Which of 13 crystals that contain strontium has a Young's modulus of 68.95 GPa, within 6.00 GPa? The Young's modulus is calculated with SevenNet-0 in SevenNet, one candidate at a time.

Each candidate's formation energy is known from earlier calculations and appears in the following table.

| candidate | structure | formation energy (eV/atom) |
|---|---|---|
| Sr2MgSb2 | Cmc2_1 | -0.92 |
| Sr2ZrIrO6 | P4/mmm | -2.39 |
| Sr2IrSnO6 | P4/mmm | -1.87 |
| BaSrO4 | C2/m | -1.86 |
| BaSrZr2O6 | Pmm2 | -3.25 |
| SrCaTa2O6 | Amm2 | -2.77 |
| Sr2Ca4GeSnO2 | Cmmm | -1.58 |
| SrZrRu2O6 | Fm-3m | -1.44 |
| SrCa5GeSnO2 | Amm2 | -1.61 |
| SrPt6B2 | P6/mmm | -0.51 |
| BaSrHfNbO6 | Pmmm | -3.07 |
| SrSn3Te4 | Pm-3m | -0.65 |
| Sr2Mn2ZnSn3 | I4mm | -0.13 |

Within crystals that contain strontium, formation energy and Young's modulus mostly move in opposite directions in earlier results, with a higher formation energy giving a lower Young's modulus. This guides which candidate comes next.

1. First up is Sr2ZrIrO6, with a result of 163.70 GPa.
2. The result is too high. Next is SrSn3Te4, whose formation energy is higher at -0.65 eV/atom, and it gives 48.41 GPa.
3. The last two results, joined by a straight line, suggest a formation energy of about -0.96 eV/atom. Among the remaining crystals, Sr2MgSb2 at -0.92 eV/atom is closest. It gives 32.39 GPa.
4. With Sr2MgSb2, the result moves away from the target despite its formation energy. The rule of thumb is only a guide, and the search continues. Since the value is too low, Sr2Ca4GeSnO2 follows, with its lower formation energy of -1.58 eV/atom. The result is 71.45 GPa.

This crystal meets the target within the tolerance, which ends the search.